# Which of the crystals of space group C2/m has the wanted formation energy

Which of these 10 crystals of space group C2/m reaches a formation energy of -3.1430 eV/atom, to within 0.0500 eV/atom? Candidates were calculated one by one, PBEsol in VASP.

The mean nearest-neighbour distance of each candidate is known from earlier calculations:

```
candidate   mean nearest-neighbour distance (Å)
Na6HgSn2                                 3.0328
Ba2LaAg5S6                               2.6066
Zn2Al3                                   2.7774
Ti3Al4                                   2.7046
Ni2Cu5                                   2.4793
YSc3In2N6                                2.2638
Ta4MoC5                                  2.1820
ZnFeO2                                   2.0936
Zr2Al2O7                                 1.8157
Pd3As2Se2                                2.4876
```

Earlier results for crystals of space group C2/m show that those with a larger mean nearest-neighbour distance mostly have a higher formation energy. That guides the choice here.

Starting with Ni2Cu5, the formation energy comes out as 0.0102 eV/atom.

Too high. Moving to a smaller mean nearest-neighbour distance, I ran ZnFeO2 (mean nearest-neighbour distance 2.0936 Å) and got -1.0753 eV/atom.

That is above target. Next is Zr2Al2O7, with a smaller mean nearest-neighbour distance of 1.8157 Å. Result: -3.1137 eV/atom.

This crystal meets the target within the tolerance. Total: three runs.